Using VASP with PBE, we search for the biaxial strain in the (001) plane at which the mean nearest-neighbour distance of SrNb2PbO6 (P4/mmm) equals 2.2062 Å within 0.0020 Å. The set of available settings is limited to -2.4, -1.2, 0, +1.2 and +2.4 %.

We start at 0 %, which gives 2.1972 Å. The current value is too low, and stretching a crystal usually moves its atoms apart. This points towards +2.4 %, where the result is 2.2138 Å. A linear estimate from the last two runs puts the target at about +1.3 %. The nearest setting we can use is +1.2 %, giving 2.2061 Å. This is within the tolerance, so the search stops here.

For reference, all of the runs are collected in the following table in the order they were made.

| strain (%) | mean nearest-neighbour distance (Å) |
|---|---|
| 0 | 2.1972 |
| 2.4 | 2.2138 |
| 1.2 | 2.2061 |